**Finding the biaxial strain in the (001) plane that sets the band gap of Si2N2O (Cmc2_1)**

We look for the biaxial strain in the (001) plane at which Si2N2O (Cmc2_1) has a band gap of 5.62 eV. A deviation of up to 0.04 eV is accepted. Each run is an r2SCAN calculation with Quantum ESPRESSO. The geometries come from an earlier relaxation with PBEsol. Runs can be done at -2.4, -1.2, 0, +1.2 and +2.4 % and nowhere else. Any answer has to come from one of these settings.

At 0 %, the first calculation gives 5.45 eV.
This is too low. One run does not show which way to go, so we try +2.4 % next. It gives 5.09 eV.
A linear estimate from the last two points puts the target near −1.1 %. We run −1.2 %, the closest setting. It gives 5.65 eV.
This value is close enough to the target of 5.62 eV. The search took three runs.